The question is at which biaxial strain in the (001) plane the density of Al3Cu2Ag (Fmm2) reaches 5.911 g/cm³, within 0.007 g/cm³. This is answered by calculations with PBEsol in VASP 6.6.1. Only a fixed set of settings can be used for the runs, namely -0.8, 0, +0.8 and +1.6 %.

At −0.8 %, a value of 6.014 g/cm³ is obtained.

The value so far is too high. Since stretching a crystal usually lowers its density, the next run uses 0 %, which gives 5.960 g/cm³.

A straight line through the last two runs reaches the target at about +0.73 %. The nearest available setting is +0.8 %, which gives 5.913 g/cm³.

The result is close enough to the target of 5.911 g/cm³, and three runs were needed in total.